### Crystals that contain bismuth screened by formation energy

We seek, among 11 crystals that contain bismuth, one whose formation energy is -2.37 eV/atom within 0.10 eV/atom, calculating the formation energy of one candidate at a time with PBEsol in Quantum ESPRESSO 7.5.

The table gives the known mean atomic mass of each candidate.

```
candidate,mean atomic mass (u)
LiBiO3 (R-3c),52.78
NaTi2BiO6 (Fm-3m),42.37
K3TaBi2O9 (P4/mmm),57.35
NaBi2 (cubic Laves),146.98
KTi2BiO6 (Pmm2),43.98
BiSb (zinc blende),165.37
TiCdBi2 (R-3m),144.56
GaNi3Ag3Bi (Pmm2),97.30
CoBi (NiAs type),133.96
Nb3Bi (Pm-3n),121.92
LaPb2BiO6 (R-3),85.83
```

The choice is guided by earlier results for crystals that contain bismuth, in which those with a higher mean atomic mass mostly also have a higher formation energy.

First, GaNi3Ag3Bi. Result: 0.12 eV/atom. Above the target, so the choice moves to a lower mean atomic mass. NaTi2BiO6 (42.37 u) gives -2.43 eV/atom. This crystal is the one sought, and the search ends.